Which of these 17 films that contain titanium reaches a work function of 3.6 eV, to within 0.1 eV? To find out, we run PBE calculations in Quantum ESPRESSO 7.5, one crystal after another. From earlier calculations, the mean nearest-neighbour distance of every candidate is already known:

| candidate | crystal structure | film | mean nearest-neighbour distance (Å) |
|---|---|---|---|
| ZrTiSi4(010) | P2_1/m | 3.6 Å | 2.4529 |
| Ti2N(100) | rutile | 12.4 Å | 2.0580 |
| ZrTiCS(11-20) | R3m | 8.4 Å | 2.2182 |
| ZrTiSi2(100) | Pmn2_1 | 5.6 Å | 2.5025 |
| Ti5CN4(010) | Immm | 8.5 Å | 2.0454 |
| TiSi(100) | Pnma | 9.8 Å | 2.4620 |
| Ti3Sn(001) | Cmcm | 4.7 Å | 2.7427 |
| TiPtSi(110) | half-Heusler | 6.3 Å | 2.4776 |
| HfTi2N3(110) | I4/mmm | 8.7 Å | 2.0793 |
| TiTaSi3Ge(100) | C2 | 8.5 Å | 2.5448 |
| Ti3MoN2(010) | Imm2 | 4.2 Å | 2.0171 |
| Ti2Ag(001) | I4/mmm | 12.1 Å | 2.8584 |
| Ti3NbN4(100) | I4/mmm | 8.6 Å | 2.0819 |
| TiAlNiRu(110) | P4mm | 6.5 Å | 2.5197 |
| TiMoC2(001) | – | 9 Å, Mo at the surface | 2.0651 |
| TiRu(110) | CsCl type | 10.9 Å | 2.6121 |
| TiMo(100) | Cmmm | 7.9 Å | 2.6011 |

In earlier results for films that contain titanium, the work function was mostly larger where the mean nearest-neighbour distance was larger. We use that to pick the next candidate. The first candidate is Ti5CN4(010), and its work function comes out at 3.1 eV. Below target. Going to a larger mean nearest-neighbour distance, we calculate ZrTiCS(11-20) (2.2182 Å) and get 3.4 eV. The result is below the target. Next is TiSi(100), whose mean nearest-neighbour distance is larger at 2.4620 Å, and it comes out at 3.0 eV. For TiSi(100), the value went the wrong way despite the rule of thumb. The mean nearest-neighbour distance does not tell the whole story. Since we fell short, the next choice is Ti3Sn(001), with a larger mean nearest-neighbour distance of 2.7427 Å. Its result is 4.2 eV. From the last two results, a linear estimate gives a mean nearest-neighbour distance of about 2.6024 Å. TiMo(100), at 2.6011 Å, is the closest remaining candidate, and the calculation gives 3.6 eV. This is the crystal we were looking for, and the search ends here.